We want to find the biaxial strain in the (110) plane at which ZnS (zinc blende) has a mean nearest-neighbour distance of 2.300 Å, give or take 0.002 Å. To find it, we run PBEsol in VASP. We can only run the calculation at a fixed set of settings, namely -2, -1, 0, +1 and +2 %.

We start at -2 % and get 2.296 Å. The value so far is too low. We know that stretching a crystal usually moves its atoms apart, so the next setting should lie on the side that corrects this. That points to 0 %, which gives 2.320 Å. Since the target falls between what we got at -2 % and at 0 %, the next run is at -1 %, in between. That gives 2.308 Å. The search ends without a match. Settings -2 % and -1 % are neighbours, and the target of 2.300 Å lies between their results, but neither result is within the tolerance. The closer of the two is -2 %, at 2.296 Å. Drawing a straight line between the two results, the target would be reached at about -1.7 %.